## Electronic permittivity of BaTi2PbO6 (I4mm) as a function of biaxial strain in the (110) plane

For BaTi2PbO6 (I4mm), the biaxial strain in the (110) plane is sought that gives an electronic permittivity of 5.801, with a tolerance of 0.010. All runs use PBE in VASP 6.6.1. The available settings are limited to -1, 0, +1 and +2 %, and each run uses one of these.

First setting: 0 %. Result: 5.727. The value falls short of the target, and one run does not show which way to go, so +2 % is tried next. It gives 5.587. Estimate (straight line through the last two runs): about -1.1 %. Next run at -1 %, nearest available. Result: 5.798. The result agrees with the target of 5.801 to within the tolerance, so the search is complete after three runs.